**Crystals of space group P3m1 that contain sulfur screened for a wanted density**

We searched 8 crystals of space group P3m1 that contain sulfur for one with a density of 2.8 g/cm³, within 0.1 g/cm³. Each candidate was calculated in turn with r2SCAN in the unnamed plane-wave code. The table gives the mean atomic mass, known beforehand for all candidates.

| candidate | mean atomic mass (u) |
|---|---|
| Cd3Te2S | 104 |
| YAuS2 | 87 |
| Hg3Te2S | 148 |
| Mg3TeS2 | 44 |
| Zn3Te2S | 81 |
| Zn5PbTe5S | 100 |
| Mg4TeSe2S | 52 |
| NaLiS2 | 24 |

Earlier results for crystals of space group P3m1 that contain sulfur show that those with a higher mean atomic mass mostly have a higher density. We used this to guide the choice. NaLiS2 was calculated first. It gives 2.0 g/cm³. The result falls short of the target. Mg3TeS2, with its higher mean atomic mass of 44 u, gives 2.8 g/cm³. The result is within the tolerance, so the search ends with this crystal after two runs.